There are 9 candidates, all of them crystals of space group P3m1. We want one with a density of 9.3 g/cm³, accurate to 0.3 g/cm³. The calculations use PBEsol, run in the unnamed plane-wave code.

For all candidates, the mean atomic mass is known in advance. The values are as follows.

| candidate | mean atomic mass (u) |
|---|---|
| Al6GaBAs8 | 53 |
| TaVGe | 102 |
| Mg4As2S | 40 |
| AlGaSbN | 58 |
| Nb2MoCN2 | 54 |
| TiCo6Si3Ge3 | 54 |
| Mg2Zn3CdO6 | 38 |
| Li2BrCl | 32 |
| NbAlCO | 37 |

Among crystals of space group P3m1, a higher mean atomic mass mostly goes with a higher density. This is known from earlier results. It helps us choose the next candidate.

1. We start with Al6GaBAs8. The calculation gives 4.0 g/cm³.
2. This is too low. So we choose a crystal with a higher mean atomic mass: TaVGe, with 102 u. It gives 10.5 g/cm³.
3. Too high. Next comes AlGaSbN, with a lower mean atomic mass of 58 u. It yields 5.4 g/cm³.

Consider the range that the search rule and the earlier results allow. The wanted mean atomic mass lies between 58 u and 102 u. We check the untried candidates against this range. None of them falls inside it. The best result remains 10.5 g/cm³, obtained for TaVGe.